The search is among 10 films with (100) faces that contain selenium. The target is an electron affinity of 4.358 eV, within 0.050 eV. Calculations are made singly, with HSE06 in VASP. For the structures, an earlier relaxation with PBEsol was used. The band gap of each candidate is known from earlier calculations. The values are listed below.

| candidate | crystal structure | film | band gap (eV) |
|---|---|---|---|
| Mg3TeSeS(100) | Imm2 | 10.7 Å | 2.95 |
| Hf2Ti2SeO7(100) | – | 8 Å, Se at the surface | 3.95 |
| Zn3Hg3Se4S2(100) | – | 11 Å, S at the surface | 1.86 |
| ZnHgSe2(100) | – | 11 Å, Se at the surface | 1.75 |
| ZrSe2(100) | P2_1/c | 12.8 Å | 0.96 |
| Te5Se(100) | C2 | 11.8 Å | 1.08 |
| RbLiSe(100) | P4/nmm | 16.0 Å | 2.97 |
| Mg5Zn10Te9Se6(100) | – | 11 Å, Se at the surface | 2.48 |
| Zr5Ti5Se2O18(100) | – | 10 Å, Se at the surface | 3.47 |
| Cd2Hg3Te4Se(100) | Imm2 | 9.1 Å | 1.56 |

Among films with (100) faces that contain selenium, a larger band gap has mostly been found together with a smaller electron affinity. The choice of candidates is guided by this. The first choice is ZrSe2(100), with a result of 4.996 eV. The result is too high. A larger band gap is therefore sought. ZnHgSe2(100) is chosen (1.75 eV), and it gives 4.289 eV. The last two results are joined by a straight line. It meets the target near a band gap of 1.67 eV. So Cd2Hg3Te4Se(100) is taken, at 1.56 eV, and gives 4.014 eV. For Cd2Hg3Te4Se(100), the value moved the wrong way. The band gap is therefore not the only factor. The search goes on. To raise the result, Te5Se(100) is taken next, with a smaller band gap of 1.08 eV. It gives 4.356 eV. This crystal meets the requirement. The search is finished after four runs.